Target formation energy in crystals of space group C2/c

The task is to identify which of 14 crystals of space group C2/c has a formation energy within 0.1000 eV/atom of -1.4637 eV/atom, calculating the formation energy with PBEsol in Quantum ESPRESSO for one candidate at a time.

Known values of mean atomic mass for all candidates:

| candidate | mean atomic mass (u) |
|---|---|
| HfSiGe | 93.07 |
| La2SeO6 | 50.31 |
| RbLiF2 | 32.60 |
| RbSbO2 | 59.81 |
| Li2TaNbO6 | 38.37 |
| Au2GeO2 | 99.71 |
| ScBiS2 | 79.51 |
| Fe2Pd | 72.70 |
| CaCrCl5 | 38.47 |
| GaAuO3 | 62.94 |
| YNbO4 | 40.97 |
| KNaTiO3 | 26.33 |
| Ge2SnO6 | 40.00 |
| GaCuW2O8 | 52.41 |

The search draws on a trend seen earlier for crystals of space group C2/c: a higher mean atomic mass mostly comes with a higher formation energy.

We start with ScBiS2: -1.2940 eV/atom. That is too high, so a crystal with a lower mean atomic mass comes next: Fe2Pd, with a mean atomic mass of 72.70 u. It gives 0.0624 eV/atom. The result for Fe2Pd moved away from the target, against the rule of thumb, so the mean atomic mass is not all that counts. The search continues. To bring the value down, CaCrCl5 is chosen for its lower mean atomic mass of 38.47 u. It yields -1.6214 eV/atom. Joining the last two results by a straight line gives a mean atomic mass of roughly 41.68 u. Among those left, YNbO4 is nearest at 40.97 u. It yields -3.2761 eV/atom. For YNbO4, the rule of thumb fails: the result moved away from the target. The mean atomic mass alone does not settle the matter, so the search goes on. To bring the value up, GaAuO3 is chosen for its higher mean atomic mass of 62.94 u. It yields -0.8932 eV/atom. A linear estimate from the last two results points to a mean atomic mass near 57.68 u. The closest remaining candidate is RbSbO2, at 59.81 u, with -1.5098 eV/atom. This value matches the target of -1.4637 eV/atom within the tolerance, so the search ends with this crystal.